TiAl6W (P4/mmm): finding the biaxial strain in the (001) plane that gives a target maximum zone-centre phonon frequency without LO shift

This section finds the biaxial strain in the (001) plane that gives TiAl6W (P4/mmm) a maximum zone-centre phonon frequency without LO shift of 400 cm⁻¹, within 2 cm⁻¹. All runs used PET-OMAD-S as implemented in UPET 0.3.1. Only -2.4, -1.6, -0.8 and 0 % are available as settings for the runs.

A first calculation at -1.6 % yields 387 cm⁻¹.

The value falls short of the target. A second run at 0 % gives 365 cm⁻¹.

A straight line through the last two runs points to about -2.55 %. The run at -2.4 %, the nearest setting, gives 401 cm⁻¹.

The result is close enough to 400 cm⁻¹, so no further runs were needed.

The table summarizes the runs described above in chronological order.

| strain (%) | max. phonon at Γ, no LO shift (cm⁻¹) |
|---|---|
| -1.6 | 387 |
| 0 | 365 |
| -2.4 | 401 |